How the minimum direct gap of AlAs (zinc blende) depends on pressure

We want the pressure at which AlAs (zinc blende) has a minimum direct gap of 2.835 eV, give or take 0.010 eV. I used r2SCAN in GPAW to find it. The settings available to me are 0, 0.5, 1, 1.5 and 2 GPa, and nothing in between.

I started at 0 GPa. That gives 2.617 eV.

My first run sat at the very end of the available settings. Its value came out too low. So the search can only move in one direction. I ran 1 GPa next. The result is 2.727 eV.

Drawing a straight line through the last two points puts the target near 1.98 GPa. The nearest setting I can use is 2 GPa. It gives 2.833 eV.

This is close enough to 2.835 eV. The search ends after three runs.